The aim is to find the biaxial strain in the (001) plane at which Ga4TeSe3 (P2/m) has a density of 4.93 g/cm³, within 0.02 g/cm³. Each run is a PET-MAD-S 1.6+D3(BJ) calculation in UPET. A run can be set up at 0, +1.5, +3 and +4.5 %, but not at any other setting.

Starting at +1.5 %, the calculation gives 5.05 g/cm³.

The current result is too high, and stretching a crystal usually lowers its density. The search therefore continues with +3 %, which gives 4.94 g/cm³. That lies within the tolerance around the target of 4.93 g/cm³. The search stops here.